In this example we search for a value of the biaxial strain in the (110) plane. At that value, the volume per atom of BaSrHfTiO6 (F-43m) should be 14.214 Å³, give or take 0.030 Å³. We use PBE in VASP 6.6.1 for every run. Keep in mind that only a few settings are available. They are 0, +1.2, +2.4 and +3.6 %.

Let us start with +1.2 %. The result is 13.773 Å³. The current value is too low. Here the physics helps, since stretching a crystal usually gives it more volume. The next setting is therefore +3.6 %. It gives 14.227 Å³. This is within the tolerance. So the search stops here. If we interpolate between the runs, we can go one step further. Exactly 14.214 Å³ would be reached near +3.53 %.